Which of 9 crystals that contain barium has a Young's modulus of 255 GPa, within 8 GPa? We calculate the Young's modulus with PBE in VASP, one candidate at a time. Earlier calculations give the formation energy of each candidate:

| candidate | formation energy (eV/atom) |
|---|---|
| Ba4TiSn3O12 (Im-3m) | -2.401 |
| BaCa2AsP (P4mm) | -1.034 |
| CsBa2AsCl2 (P-6m2) | -1.715 |
| BaLiGaF6 (P312) | -3.160 |
| BaTiAl2O6 (R-3) | -3.002 |
| BaSrHfTiO6 (Pmmm) | -3.237 |
| BaSrSO (R3m) | -2.256 |
| Ba2Hf2S3O3 (Fmmm) | -2.517 |
| BaNbSbO6 (P312) | -2.370 |

Earlier results on crystals that contain barium guide the selection. Where the formation energy is higher, the Young's modulus is mostly lower.

We start with BaCa2AsP. Its Young's modulus comes out as 25 GPa. Since the value is too low, we choose BaTiAl2O6, whose formation energy is lower at -3.002 eV/atom. Its result is 135 GPa. That is too low, so the next candidate has a lower formation energy: BaSrHfTiO6, at -3.237 eV/atom. It gives 251 GPa. That is within the tolerance, so this crystal is the one sought. The search stops here.